**Finding the strain along [001] under uniaxial stress that gives TiNbCo6 (P4/mmm) the wanted transverse strain**

The aim is to locate the strain along [001] under uniaxial stress for which TiNbCo6 (P4/mmm) has a transverse strain of 0.568 %, accurate to 0.070 %, and VASP calculations at the PBEsol level serve this purpose. Calculations are available only at -2, -1, +1 and +2 %, so the answer has to be drawn from these settings.

The search begins at +2 %, where the result is -0.673 %. The result so far was too low, and since a crystal that is stretched in one direction usually shrinks across it, the next run used +1 %, which gave -0.343 %. A linear estimate based on the two latest runs gives roughly -1.8 %, and the calculation at the closest available setting, -2 %, returns 0.721 %. The values at -2 % and +1 % fall on either side of the target, which leads to a calculation at -1 % between them, with the result 0.355 %. No available setting satisfies the target of 0.568 %. The results for the adjacent settings -2 % and -1 % lie on either side of it without coming within the tolerance, and the nearer of them, -2 %, gives 0.721 %. Interpolating linearly between the two suggests that the target would be reached at about -1.6 %.